## WMo3Te8 (Imm2): finding the strain along [001] under uniaxial stress that gives the wanted effective hole mass

Target: an effective hole mass of 1.28 mₑ for WMo3Te8 (Imm2), within 0.01 mₑ. To get there, the strain along [001] under uniaxial stress is changed and each run is calculated in SIESTA 5.4.2 with LDA. Structures used here were first relaxed at the rVV10 level. We can set up runs at -0.75, 0, +0.75 and +1.5 % and at no other setting.

Run 1, at +0.75 %, yields 1.33 mₑ.

With the value above target, the next run goes to +1.5 % to see the trend. It gives 1.28 mₑ.

Close enough to 1.28 mₑ. Stopped after two runs.